For AlIn5As2P4 (P3m1), which biaxial strain in the (0001) plane gives a volume per atom of 26.5 Å³, within 0.1 Å³? We answer this with calculations in MACE 0.3.16, using MACE-MPA-0. Only the settings -3, -2, -1 and 0 % are available for calculation.

The first run, at -1 %, gives 26.2 Å³.

As things stand the result is too low. We know that stretching a crystal usually gives it more volume, and this points towards 0 %. That setting gives 26.5 Å³.

Since this is close enough to 26.5 Å³, the search ends at this point.